Among 12 crystals of space group R3m, the one with an elastic constant C33 of 41 GPa, within 10 GPa, is sought. The elastic constant C33 is calculated with PBEsol in GPAW for one candidate at a time. Earlier calculations provide the volume per atom for each candidate. These values are collected below.

```
candidate	volume per atom (Å³)
MgPbTeSe	26.8
ScInN2	14.8
MnInBr3	29.1
GeSnTeS	24.9
AlInO3	10.9
Al2TeC	19.0
Ge4TeSe3	23.0
AgAuI2	33.4
MgGeN2	12.0
GeS	19.2
ZnCdSe2	25.1
ZnSiCS	13.9
```

Among crystals of space group R3m, earlier results show that the elastic constant C33 is mostly lower where the volume per atom is larger. The candidates are chosen with this in mind.

The calculation of MgPbTeSe is carried out first and gives 80 GPa. The last result exceeds the target. A candidate with a larger volume per atom is therefore calculated: MnInBr3 (29.1 Å³), which yields 41 GPa. This crystal is therefore accepted as the one looked for, and the search is concluded.